### Density of AlGaSbAs (P3m1) as a function of strain along [1-100] under uniaxial stress, and where it meets the target

At what strain along [1-100] under uniaxial stress does the density of AlGaSbAs (P3m1) come to 4.461 g/cm³, within 0.006 g/cm³? The runs below, done with PBE in VASP, answer this. I should say that runs are possible at 0, +1.2, +2.4 and +3.6 % and at nothing in between.

The first setting tried was 0 %, and it gave 4.509 g/cm³. Up to now the value is too high. It is known that stretching a crystal usually lowers its density. Following that, the search moves on to +2.4 %, where the result is 4.450 g/cm³. Between 0 % and +2.4 % the result passes the target, so +1.2 % was next. It came out at 4.480 g/cm³. Neither +1.2 % nor +2.4 % gives a result within the tolerance, although they are neighbouring settings and 4.461 g/cm³ lies between their results. Of the two, +2.4 % comes closest, at 4.450 g/cm³. Drawing a straight line between the two results puts the target at about +2.0 %.